Which of 13 crystals of space group R3m has a maximum zone-centre phonon frequency without LO shift of 591 cm⁻¹, within 10 cm⁻¹? We calculate the maximum zone-centre phonon frequency without LO shift for one candidate at a time with PET-MAD-S 1.6 in UPET. The following table summarises what earlier calculations tell us about the bulk modulus of each candidate.

```
candidate	bulk modulus (GPa)
Si6GePb3	59.8
Si4GeSnN8	260.3
AlSbPN	78.7
In5Sb3P2	49.3
In4Sb2AsP	50.0
ZrTi2Nb2N5	239.7
TaMoSiC	209.6
ZrHf2Ti2N5	232.8
Zn2Cd2HgS5	62.8
Ga7AsP6	75.8
Ti4VC2N3	254.9
TiNbAlC	153.4
BePbAs2	57.0
```

Within crystals of space group R3m, earlier results show the bulk moduli and maximum zone-centre phonon frequencies without LO shift mostly rising together, with a higher bulk modulus usually meaning a higher maximum zone-centre phonon frequency without LO shift. This is what guides our choice. Starting with Ga7AsP6, we get 383 cm⁻¹. The value is too low. TiNbAlC has a higher bulk modulus, namely 153.4 GPa, so it comes next, giving 658 cm⁻¹. The value is too high. AlSbPN has a lower bulk modulus, namely 78.7 GPa, so it comes next, giving 593 cm⁻¹. So this is the crystal in question, and no further candidates need to be checked.